Which of the 12 crystals of space group C2/m that contain tin has a maximum zone-centre phonon frequency without LO shift of 177.71 cm⁻¹, give or take 30.00 cm⁻¹? I checked one candidate at a time with PBEsol calculations in VASP.

From calculations done before, the bulk modulus of each candidate is as follows:

```json
[
  {"candidate": "Na2CdSnSe4", "bulk modulus (GPa)": 39.9},
  {"candidate": "Sc2Sn2O7", "bulk modulus (GPa)": 116.5},
  {"candidate": "BaSn2PbS4", "bulk modulus (GPa)": 50.2},
  {"candidate": "Zn2GeSn2O8", "bulk modulus (GPa)": 51.6},
  {"candidate": "Sr2HfSnO6", "bulk modulus (GPa)": 163.3},
  {"candidate": "Na2ZnSnO4", "bulk modulus (GPa)": 108.9},
  {"candidate": "Sr4TiSnO8", "bulk modulus (GPa)": 127.9},
  {"candidate": "SiGe2SnO8", "bulk modulus (GPa)": 229.2},
  {"candidate": "HfTiSn2O8", "bulk modulus (GPa)": 206.8},
  {"candidate": "Si2GeSnO8", "bulk modulus (GPa)": 251.2},
  {"candidate": "GeSn", "bulk modulus (GPa)": 64.3},
  {"candidate": "CdCu2SnO4", "bulk modulus (GPa)": 122.2}
]
```

For crystals of space group C2/m that contain tin, previous results suggest that the bulk modulus and the maximum zone-centre phonon frequency without LO shift mostly rise together. Candidates with a higher bulk modulus should therefore have a higher maximum zone-centre phonon frequency without LO shift, and I chose on that basis.

I started with Zn2GeSn2O8, which gave 687.99 cm⁻¹. The value was above the target. Going to a lower bulk modulus meant Na2CdSnSe4, at 39.9 GPa, which gave 204.67 cm⁻¹. This one fits, and the search ended after two runs.